# Locating the biaxial strain in the (0001) plane at which MnFeCo9Pt (P3m1) reached the desired density

For MnFeCo9Pt (P3m1), the aim was to find the biaxial strain in the (0001) plane at which the density came to 9.68 g/cm³, to within 0.03 g/cm³. This was done by calculations with PBE, using VASP 6.6.1. Calculations could be performed at -2, -1, 0, +1 and +2 %, and at these settings alone.

At 0 %, the first calculation yielded 9.97 g/cm³. The current result was too high. As stretching a crystal usually lowers its density, the setting was moved to +1 %, where the value came out at 9.83 g/cm³.

The last two runs, joined by a straight line, pointed to about +2.1 %. The next run was therefore made at +2 %, the nearest setting available, and gave 9.69 g/cm³. This lay within the tolerance of the target, and the search ended there after three runs.